**Finding the biaxial strain in the (111) plane that gives VNiSi (half-Heusler) a chosen volume per atom**

The task is to find the biaxial strain in the (111) plane at which the volume per atom of VNiSi (half-Heusler) reaches 13.499 Å³, within 0.040 Å³. We answer this with PBEsol calculations in Quantum ESPRESSO 7.5. The workflow can run calculations only at 0, +1.5, +3 and +4.5 %.

Our first setting is 0 %. The result is 13.268 Å³. So far the result is too low, and stretching a crystal usually gives it more volume. The search therefore moves to +3 %, on the side that corrects this, and obtains 13.758 Å³. A straight line through the last two runs reaches the target at about +1.4 %. The nearest setting available is +1.5 %, which gives 13.507 Å³. The result is within the tolerance, which ends the search.